From a set of 12 crystals that contain hafnium, a crystal with a transverse speed of sound of 3.41 km/s, allowing a deviation of 0.06 km/s, is to be found. Each candidate is calculated individually in SevenNet at the SevenNet-l3i5 level.

The following table gives the known mean atomic mass of every candidate.

```json
[
  {"candidate": "HfSnO3 (Pnma)", "mean atomic mass (u)": 69},
  {"candidate": "HfSnO4 (C2/m)", "mean atomic mass (u)": 60},
  {"candidate": "ZrHfSe4 (P2_1/m)", "mean atomic mass (u)": 98},
  {"candidate": "Mg2ZrHfO6 (P4/mmm)", "mean atomic mass (u)": 41},
  {"candidate": "Zr2HfNbO8 (Amm2)", "mean atomic mass (u)": 48},
  {"candidate": "HfPbO3 (cubic perovskite)", "mean atomic mass (u)": 87},
  {"candidate": "HfTiV2O8 (Immm)", "mean atomic mass (u)": 38},
  {"candidate": "Hf3NbO8 (C222)", "mean atomic mass (u)": 63},
  {"candidate": "Ba2ZrHfO6 (P4/mmm)", "mean atomic mass (u)": 64},
  {"candidate": "HfTaSi (Ima2)", "mean atomic mass (u)": 129},
  {"candidate": "Hf2TiTaO8 (P2/m)", "mean atomic mass (u)": 59},
  {"candidate": "Hf2TiNbO8 (P2/m)", "mean atomic mass (u)": 52}
]
```

The choice of candidates is guided by earlier results for crystals that contain hafnium, in which a higher mean atomic mass mostly goes with a lower transverse speed of sound.

As the first candidate, ZrHfSe4 is calculated, and its transverse speed of sound comes out as 1.93 km/s. The last result falls short of the target. A candidate with a lower mean atomic mass is therefore calculated: HfTiV2O8 (38 u), which yields 3.95 km/s. From the last two results, a linear estimate points to a mean atomic mass of roughly 54 u. Among those left, Hf2TiNbO8 is closest with 52 u. It returns 3.38 km/s. With this result inside the tolerance, the crystal is identified as the one sought, after three runs.